Our question concerns Ca3VAs2C (P-6m2): what biaxial strain in the (0001) plane brings its maximum atomic spin moment to 1.64 μB, give or take 0.01 μB? To find out, we run WC calculations in Quantum ESPRESSO 7.5. The crystal structures used here had been relaxed beforehand with PBEsol. Keep in mind that runs are available only at 0, +1, +2 and +3 %, so the answer has to be one of these values.

A first run at 0 % gives a value of 1.55 μB. Run one took an extreme setting and fell short. Settings on one side are all that is left. Trying +1 % gives 1.60 μB. A linear estimate from the last two runs puts the target at roughly +1.8 %. The nearest setting available is +2 %, which gives 1.64 μB. That is close enough to the target of 1.64 μB, and the search stops after three runs.

Here are all the runs from this section, listed in the order they were carried out.

\begin{tabular}{lr}
\hline
strain (\%) & max. spin moment of an atom (μB) \\
\hline
0 & 1.55 \\
1 & 1.60 \\
2 & 1.64 \\
\hline
\end{tabular}